## Target volume per atom in crystals of space group Fd-3m

Which of 14 crystals of space group Fd-3m has a volume per atom of 25.8 Å³, within 0.6 Å³? The volume per atom is calculated with PBEsol in SIESTA, one candidate at a time.

The following table gives the known mean atomic mass of every candidate.

| candidate | mean atomic mass (u) |
|---|---|
| Ni3N4 | 33.16 |
| NaSb | 72.38 |
| MgZn | 44.84 |
| PtS2 | 86.40 |
| Ni3S4 | 43.47 |
| CO2 | 14.67 |
| PbS2 | 90.44 |
| CdAg | 110.14 |
| AlAg | 67.43 |
| NaOs2O6 | 55.49 |
| ZnAu | 131.18 |
| RbOs2O6 | 62.44 |
| ZnCd | 88.89 |
| LiCd | 59.67 |

Within crystals of space group Fd-3m, earlier results link a higher mean atomic mass to a larger volume per atom in most cases. Candidates are chosen with this in mind.

For MgZn, the first candidate, the volume per atom comes out at 16.6 Å³. Too low. Next is PbS2, whose mean atomic mass is higher at 90.44 u. Result: 26.0 Å³. This is the crystal the search was looking for.